Searching crystals of three elements for a wanted minimum direct gap

To find which of 10 crystals of three elements has a minimum direct gap of 1.23 eV within 0.10 eV, we run r2SCAN+D3(BJ) calculations in GPAW 26.7.0, one candidate at a time. Below we list the mean atomic mass, which is already available for all candidates.

```
candidate	structure	mean atomic mass (u)
LiAlS2	P3m1	24.5
AuTeI	P2_1/c	150.5
MoTeSe	P6_3mc	100.8
PtSeS	P-3m1	102.0
In5BiSe9	Cm	99.6
GeBiTe3	R-3	132.9
Al2SeS	R3m	41.2
H2SeO4	P2_12_12_1	20.7
Mg3ICl5	P31m	41.9
AlIn3Sb4	Pmm2	107.3
```

Among crystals of three elements, earlier results indicate that the mean atomic mass and the minimum direct gap tend to move in opposite directions. This is used to guide the choice.

Starting with PtSeS, the calculation gives 0.75 eV.

That is too low, so we turn to a crystal with a lower mean atomic mass: In5BiSe9, whose mean atomic mass is 99.6 u. It gives 1.42 eV.

With the result above the target, we try MoTeSe, whose mean atomic mass of 100.8 u is higher. Its result is 1.31 eV.

It therefore matches the target of 1.23 eV, and the search is complete.